## Band gap of ZrSnSe4 (single layer) as a function of biaxial strain in its plane, and where it meets the target

The question here is at which biaxial strain in its plane the band gap of ZrSnSe4 (single layer) reaches 0.228 eV, within 0.010 eV. I answered it with HSE06 calculations in VASP. I should mention that the geometries were relaxed with r2SCAN before these calculations were done. Keep in mind that we can run it at -1.5, -0.75, 0, +0.75 and +1.5 %, and at no other setting.

The first setting tried was 0 %, and it gave 0.358 eV. That is too high, and from one run alone it isn't clear which way to go, so the second run was at −0.75 %. It gave 0.303 eV. The linear estimate from the two latest runs is about −1.77 %. At −1.5 %, the nearest setting available, the result was 0.227 eV. That meets the target within the tolerance, so there was no need to go further. In all, the search used three runs.

Here are all the runs described above, in the order I made them.

```
strain (%),band gap (eV)
0,0.358
-0.75,0.303
-1.5,0.227
```